### Searching among sheets that contain cadmium for a given effective electron mass

In this exercise, the effective electron mass of 8 sheets that contain cadmium is calculated candidate by candidate with PBE in GPAW, until one is found at 0.55 mₑ within 0.02 mₑ.

The table below lists the minimum direct gap of the candidates, as obtained in earlier calculations.

| candidate | minimum direct gap (eV) |
|---|---|
| CdF2 | 3.83 |
| CdSnBr6 | 2.04 |
| Cd2PI | 0.58 |
| ZnCdF4 | 3.94 |
| AlInCdSe4 | 0.43 |
| ZnCdBr4 | 3.29 |
| MgCdBr4 | 3.44 |
| AlInCdS4 | 0.94 |

Among sheets that contain cadmium, a larger minimum direct gap has mostly gone together with a larger effective electron mass in earlier results. We use this tendency to choose among the candidates.

We begin with ZnCdBr4, for which the calculation gives 0.35 mₑ.

As the result is too low, we proceed to ZnCdF4, whose minimum direct gap of 3.94 eV is larger. The calculation gives 0.56 mₑ.

This meets the requirement, and the search is complete after two runs.